We are looking for a longitudinal speed of sound of 3.84 km/s, within 0.09 km/s, among 14 crystals that contain selenium. The longitudinal speed of sound is calculated for one crystal at a time, with PET-OMat-S in UPET.

Each candidate's mean atomic mass is known in advance and listed here.

```
candidate,structure,mean atomic mass (u)
Na3SbSe4,I-43m,63.3
Ga2Se2S,Imm2,65.9
GaAgHg2Se3S,Cm,106.0
MgZn3Se4,P3m1,67.0
Cd3TeSeS,P3m1,96.0
Al2CuAsSe2,I-4m2,58.4
Ba3SeS2,P-3m1,92.5
Mg2Zn2Cd4Te5Se3,Pm,94.0
Mn2SeS,P3m1,55.2
Al4CoAs4Se,R3m,54.6
Hg5TeSeS3,R3m,130.6
Cd4TeSe3,P-43m,101.8
ScAgSeS,Cc,66.0
MgCuSe2,R3m,61.4
```

This trend holds for crystals that contain selenium in earlier results: a higher mean atomic mass mostly comes with a lower longitudinal speed of sound. It helps us decide which candidate to try.

Starting with Mn2SeS, we get 4.48 km/s. That's above the target. Next is ScAgSeS, whose mean atomic mass is higher at 66.0 u, and it gives 3.86 km/s. So this crystal is the one we were looking for.